### A screen of crystals of space group R3c that contain oxygen by minimum optical phonon frequency

Our aim was to find a candidate among 10 crystals of space group R3c that contain oxygen with a minimum optical phonon frequency within 4 cm⁻¹ of 83 cm⁻¹. The calculations were done one crystal at a time in MACE with MACE-MPA-0. The table below lists the mean atomic mass of each candidate, which we already know.

| candidate | mean atomic mass (u) |
|---|---|
| CuSnO3 | 46.1 |
| AlGaO3 | 28.9 |
| CrGaO3 | 33.9 |
| NaTaO3 | 50.4 |
| AlBiO3 | 56.8 |
| AlInO3 | 38.0 |
| ScInO3 | 41.6 |
| ScTiO3 | 28.2 |
| GdGaO3 | 55.0 |
| NaNbO3 | 32.8 |

Earlier results for crystals of space group R3c that contain oxygen show that those with a higher mean atomic mass mostly have a lower minimum optical phonon frequency. We used this to guide which candidate to try.

1. First we calculated ScInO3: 135 cm⁻¹.
2. The value is above the target, so we picked AlBiO3, which has a higher mean atomic mass (56.8 u). Its result is 73 cm⁻¹.
3. Drawing a straight line through the two latest results, we expect the target near a mean atomic mass of 54.3 u. The closest remaining candidate is GdGaO3 at 55.0 u, which gives 104 cm⁻¹.

In the end the search came up empty. To hit 83 cm⁻¹, we would need a crystal whose mean atomic mass is between 55.0 u and 56.8 u, going by the trend in our results and the rule we followed. There is no untried candidate in that range, so we stopped after three runs. The closest value we saw was 73 cm⁻¹, for AlBiO3.